For Sn (diamond), we search for the uniaxial strain along z that brings the shortest interatomic distance to 2.848 Å. A result within 0.001 Å counts as a match. The method is r2SCAN, and the program is the unnamed code. The runs are limited to 0, +0.5, +1, +1.5, +2, +2.5 and +3 %.

We begin with a run at 0 %. It gives 2.843 Å. The value so far is too low. We know that stretching a crystal usually moves its atoms apart. So the next run used +1.5 %. It gave 2.858 Å. We draw a straight line through the last two results. It meets the target at about +0.50 %. So we run at +0.5 %, the closest available setting, and get 2.848 Å. So the target of 2.848 Å is met within the tolerance. It took three runs.